**Which share of Pb replaced by Cd gives PbSe (rock salt) the wanted volume per atom**

Here is how I found the share of Pb replaced by Cd at which PbSe (rock salt) has a volume per atom of 29.31 Å³, to within 0.30 Å³. All runs were done with r2SCAN in VASP. Bear in mind that the calculations can be set up at 0, 25, 50, 75 and 100 % and at no other settings.

The first run, at 25 %, gave 27.95 Å³. It was too low, and without a second point I had no idea which way to go, so I ran 0 % as well, giving 29.49 Å³.

Since this lies within the tolerance, the search was complete after two runs. An interpolation between the runs puts exactly 29.31 Å³ at around 2.9 %.